The question is at which pressure the lattice parameter a of Pt3Te4 (R-3m) reaches 4.0132 Å, within 0.0005 Å. We answer it with MACE-MPA-0 calculations in MACE 0.3.16. Only 0, 0.5, 1 and 2 GPa are possible settings for a run here.

The first calculation is at 2 GPa, and it gives 4.0053 Å. The current value is too low, and pressure usually shortens the lattice parameters. So the next run uses 1 GPa. The result is 4.0112 Å.

The linear estimate from the last two runs is about 0.66 GPa. The nearest setting we can use is 0.5 GPa: 4.0129 Å. That lands within the tolerance around the target 4.0132 Å, and we stop.